### Finding a crystal with a required formation energy among crystals that contain tin

We wish to identify which of 9 crystals that contain tin comes within 0.060 eV/atom of a formation energy of -1.955 eV/atom. Each candidate is calculated separately in Quantum ESPRESSO with PBE+D3(BJ).

We already know the mean atomic mass of all candidates. It is listed below.

| candidate | structure | mean atomic mass (u) |
|---|---|---|
| MgSn5O6 | Pmm2 | 59.49 |
| Cd3Cu2Sn3O8 | P4mm | 59.28 |
| ZnSnPbS4 | R3m | 74.22 |
| GeSnCO | P3m1 | 54.84 |
| GeSnBi3SbTe8 | Cm | 140.06 |
| Mg2SnBr6 | C2/m | 71.86 |
| MgSn3O4 | Pmm2 | 55.55 |
| SnPbP2 | P3m1 | 96.96 |
| CaLi2SnO4 | P-3m1 | 29.58 |

Earlier results for crystals that contain tin show that those with a higher mean atomic mass mostly have a higher formation energy. We use this trend to guide our choice.

The first candidate is Cd3Cu2Sn3O8, with a calculated formation energy of -0.830 eV/atom. This is too high, so we next choose a crystal with a lower mean atomic mass: CaLi2SnO4, whose mean atomic mass is 29.58 u. It gives -1.978 eV/atom. Since the value lies within the tolerance, this is the crystal we set out to find. In total the search required two runs.